At what biaxial strain in the (0001) plane does the density of Ga3InO6 (R3) come to 6.75 g/cm³, to within 0.01 g/cm³? I looked for it with PBEsol, run in VASP 6.6.1. Any run would have to use one of -2.4, -1.6, -0.8 and 0 %.

The first run, at 0 %, gives 6.69 g/cm³. The current value is too low. The relevant fact here is that stretching a crystal usually lowers its density. Following it, the next setting is -0.8 %. That run gives 6.75 g/cm³. That result meets the target within the tolerance. No further runs are needed.